I looked for the biaxial strain in the (100) plane that brings the mean nearest-neighbour distance of Pb3O4 (Pbam) to 2.2558 Å, within 0.0010 Å, using PET-OMat-S in UPET. Runs are limited to -1.5, -0.75, 0, +0.75 and +1.5 %, and no other settings are available.

At −1.5 %, the first calculation comes out at 2.2497 Å. The value so far is too low. Since stretching a crystal usually moves its atoms apart, the next setting to try is 0 %, which gave 2.2609 Å.

A straight line through the last two runs hits the target at about −0.68 %. The nearest setting available is −0.75 %, which gives 2.2554 Å. That sits within the tolerance of the target, so no further runs are needed. Total: three runs.